On locating a prescribed defect formation energy among nitrogen vacancies in crystals that contain nitrogen

A defect formation energy of 3.649 eV, within 0.100 eV, is to be found among 16 nitrogen vacancies in crystals that contain nitrogen. Calculations with PBE in VASP 6.6.1 are carried out for one candidate at a time.

The maximum shift of a host atom of each candidate is known from earlier calculations and is listed in the table below.

```json
[
  {"candidate": "ZrHf3Nb2N6", "crystal structure": "P3m1", "defect": "N vacancy (site 1 of 6), cell of 35 atoms", "max. shift of a host atom (Å)": 0.087},
  {"candidate": "Al5GaN6", "crystal structure": "R3", "defect": "N vacancy (site 4 of 4), cell of 47 atoms", "max. shift of a host atom (Å)": 0.075},
  {"candidate": "Ga2In2AsN3", "crystal structure": "Pm", "defect": "N vacancy (site 3 of 3), cell of 31 atoms", "max. shift of a host atom (Å)": 0.548},
  {"candidate": "Hf3NbN4", "crystal structure": "Pm-3m", "defect": "N vacancy (next to 4 Hf and 2 Nb), cell of 31 atoms", "max. shift of a host atom (Å)": 0.092},
  {"candidate": "Al2Ga3P3N2", "crystal structure": "R3m", "defect": "N vacancy (1-fold site), cell of 29 atoms", "max. shift of a host atom (Å)": 0.483},
  {"candidate": "Al3GaIn2N6", "crystal structure": "P3m1", "defect": "N vacancy (site 6 of 6), cell of 35 atoms", "max. shift of a host atom (Å)": 0.167},
  {"candidate": "Ga5InN6", "crystal structure": "P3m1", "defect": "N vacancy (site 2 of 6), cell of 35 atoms", "max. shift of a host atom (Å)": 0.099},
  {"candidate": "AlGaAsN", "crystal structure": "P3m1", "defect": "N vacancy (next to 1 Al), cell of 35 atoms", "max. shift of a host atom (Å)": 0.651},
  {"candidate": "Al4GaInN6", "crystal structure": "Cm", "defect": "N vacancy (site 5 of 6), cell of 35 atoms", "max. shift of a host atom (Å)": 0.271},
  {"candidate": "Sc2InN3", "crystal structure": "I4/mmm", "defect": "N vacancy (next to 1 In and 5 Sc), cell of 29 atoms", "max. shift of a host atom (Å)": 0.323},
  {"candidate": "Al3In2N5", "crystal structure": "R-3m", "defect": "N vacancy (site 1 of 3), cell of 39 atoms", "max. shift of a host atom (Å)": 0.120},
  {"candidate": "HfTiN2", "crystal structure": "Cmmm", "defect": "N vacancy (site 1 of 4), cell of 23 atoms", "max. shift of a host atom (Å)": 0.151},
  {"candidate": "TaRuN", "crystal structure": "P4/nmm", "defect": "N vacancy, cell of 23 atoms", "max. shift of a host atom (Å)": 0.198},
  {"candidate": "TaNbN", "crystal structure": "Cm", "defect": "N vacancy (site 2 of 2), cell of 26 atoms", "max. shift of a host atom (Å)": 0.032},
  {"candidate": "Sc3InN4", "crystal structure": "Pm-3m", "defect": "N vacancy (next to 6 Sc), cell of 31 atoms", "max. shift of a host atom (Å)": 0.084},
  {"candidate": "ScAl3N4", "crystal structure": "Pm-3m", "defect": "N vacancy (next to 4 Al and 2 Sc), cell of 31 atoms", "max. shift of a host atom (Å)": 0.182}
]
```

Among nitrogen vacancies in crystals that contain nitrogen, earlier results indicate that the defect formation energy is mostly lower where the maximum shift of a host atom is larger. The candidates are selected with this in mind.

The calculation is first performed for the N vacancy in Al5GaN6, yielding a defect formation energy of 5.186 eV.

The value is too high. The next candidate is therefore the N vacancy in Sc2InN3, whose maximum shift of a host atom is larger, at 0.323 Å, and for which 2.841 eV is obtained.

A straight line through the last two results places the target at a maximum shift of a host atom of about 0.238 Å. Of the candidates left, the N vacancy in Al4GaInN6 comes nearest, with 0.271 Å, and it gives 2.942 eV.

A crystal with a smaller maximum shift of a host atom is needed because the last value is too low. The choice falls on the N vacancy in Al3GaIn2N6 (maximum shift of a host atom 0.167 Å), which gives 1.129 eV.

The result for the N vacancy in Al3GaIn2N6 moved away from the target, contrary to the rule of thumb, so the maximum shift of a host atom evidently does not account for everything. The search is continued. To raise the result, a crystal with a smaller maximum shift of a host atom is required, and the N vacancy in Sc3InN4, with 0.084 Å, is selected. It gives 3.704 eV.

The result lies within the tolerance of the target, so this is the crystal that was looked for, and the search is concluded after five runs.